At which biaxial strain in the (0001) plane does the volume per atom of ZrCo6Ge6 (P6/mmm) reach 12.90 Å³, within 0.03 Å³? We answer this with PET-MAD-S 1.6 calculations in UPET 0.3.1. We can only run the calculations at 0, +1, +2 and +3 %.

The first run, at +3 %, gives 13.50 Å³. So far the result is too high. We know that stretching a crystal usually gives it more volume, so the next run uses +1 %. It gives 13.09 Å³.

The linear estimate from the last two runs puts the target near +0.1 %. We run at 0 %, the closest setting available, and get 12.89 Å³. The value lies within the tolerance of the target, so no further runs are needed.

The table below lists all runs described above, in the order in which they were made.

```
strain (%)	volume per atom (Å³)
3	13.50
1	13.09
0	12.89
```